# Progress on screening crystals of space group P-43m by entropy at 298 K

Which of these 12 crystals of space group P-43m has an entropy at 298 K of 23.7 J/(K·mol of atoms), within 1.0 J/(K·mol of atoms)? We calculate the entropy at 298 K one candidate at a time with PET-OMAD-S in UPET 0.3.1. Each candidate's mean atomic mass is known in advance, and the list is below.

```
candidate    mean atomic mass (u)
Zn4Te3O                      82.5
Si3SnC4                      31.4
B4SbP3                       32.2
AlGa3Sb4                     90.4
Zr3HfNi4Sn4                  96.8
In3BP4                       59.9
Zn3HgTe4                    113.4
Cd4Te3S                     108.1
Al4As3N                      43.3
Zn4SO3                       42.7
In4Sb3P                     106.9
GaB3P4                       28.3
```

For crystals of space group P-43m, past results suggest that a higher entropy at 298 K usually comes with a higher mean atomic mass. We pick candidates with that in mind. The search opens with B4SbP3. Its entropy at 298 K is 13.3 J/(K·mol of atoms). To bring the value up to the target, we chose a crystal with a higher mean atomic mass, namely In3BP4 at 59.9 u. The result is 27.4 J/(K·mol of atoms). From the last two points, a straight line suggests a mean atomic mass of about 52.6 u. We picked Al4As3N, the closest remaining candidate at 43.3 u, and got 24.3 J/(K·mol of atoms). That matches the target of 23.7 J/(K·mol of atoms), so this crystal is our answer and the search is done.